# Finding the biaxial strain in the (001) plane at which Ti2W (I4/mmm) reaches a given density

At which biaxial strain in the (001) plane does the density of Ti2W (I4/mmm) come to 9.57 g/cm³, to within 0.01 g/cm³? We answer this question with PBEsol calculations in VASP 6.6.1. The search is restricted to the settings at which runs can be performed, namely -1.5, -0.75, 0, +0.75 and +1.5 %.

A first calculation at 0 % gives a value of 9.66 g/cm³. We know from physics that stretching a crystal usually lowers its density. With the present value too high, the appropriate next setting is +1.5 %, and the calculation there gives 9.56 g/cm³. The result therefore meets the target within the tolerance. In total, two runs were needed.